One at a time, candidates from 15 crystals that contain oxygen are calculated with PBE in VASP 6.6.1 until one shows a density of 8.898 g/cm³, within 0.300 g/cm³. For all candidates, the mean atomic mass is known beforehand. It is listed below.

| candidate | mean atomic mass (u) |
|---|---|
| CeClO (P4/nmm) | 63.9 |
| Mn2BiSbO6 (R3) | 53.7 |
| BaLaTiAlO6 (F-43m) | 44.7 |
| ZnGeO3 (R3c) | 37.2 |
| Si2CO6 (C222) | 18.2 |
| HfNb2Pb3O9 (P4/mmm) | 75.3 |
| Cd3HgO4 (Pm-3m) | 75.2 |
| Zn6CdO7 (Imm2) | 44.0 |
| ZrTi2NbO8 (C222) | 34.0 |
| TaWCO (P3m1) | 98.2 |
| Na2TeO4 (Fddd) | 33.9 |
| CsScNb2O7 (P4/mmm) | 43.2 |
| HfO2 (P4_2/nmc) | 70.2 |
| CrWO6 (Cmm2) | 41.5 |
| GeO2 (I4_1/amd) | 34.9 |

Earlier results for crystals that contain oxygen show that those with a higher mean atomic mass mostly have a higher density. This relation guides the choice among the candidates. The first candidate is BaLaTiAlO6, whose density comes out as 6.163 g/cm³. Since the value is too low, CeClO is chosen next for its higher mean atomic mass of 63.9 u. It yields 5.538 g/cm³. The value for CeClO departs from the target, which the rule of thumb did not predict. The mean atomic mass is thus not all that counts, and the search proceeds. Since the value is too low, HfNb2Pb3O9 is chosen next for its higher mean atomic mass of 75.3 u. It yields 9.031 g/cm³. With this result the search is complete after three runs, and this crystal is the one sought.